Take SnPb2Te2Se (P-3m1). We change its strain along [11-20] under uniaxial stress until the density is 7.448 g/cm³, within 0.007 g/cm³. The calculations are r2SCAN, done in GPAW 26.7.0. There are runs at -1.2, 0, +1.2 and +2.4 %. Those are the only settings we can use.

We start at 0 %. The result is 7.498 g/cm³. The value came out too high. What we know is that stretching a crystal usually lowers its density. So +1.2 % is the sensible next step. It gives 7.463 g/cm³.

Still short of the target, though moving the right way. At +2.4 % we get 7.429 g/cm³. We have bracketed 7.448 g/cm³ between +1.2 % and +2.4 %. There is no setting between these two. Neither result is close enough. The best we have is +1.2 %, at 7.463 g/cm³. Interpolating linearly, the target would sit at about +1.7 %.